## Tuning of LaTaO4 (Cmc2_1) toward a target volume per atom by means of the biaxial strain in the (001) plane

The biaxial strain in the (001) plane at which the volume per atom of LaTaO4 (Cmc2_1) reaches 13.82 Å³, within 0.04 Å³, is determined from calculations with PBE in VASP. The set of settings for which runs are possible is limited to -1.5, 0, +1.5 and +3 %.

At 0 %, a value of 14.06 Å³ is obtained. Because stretching a crystal usually gives it more volume, and the current value is too high, the search was moved to −1.5 %. There, 13.84 Å³ was obtained. The result therefore agrees with the target of 13.82 Å³ within the tolerance, so no further runs were made. In total, two runs were required.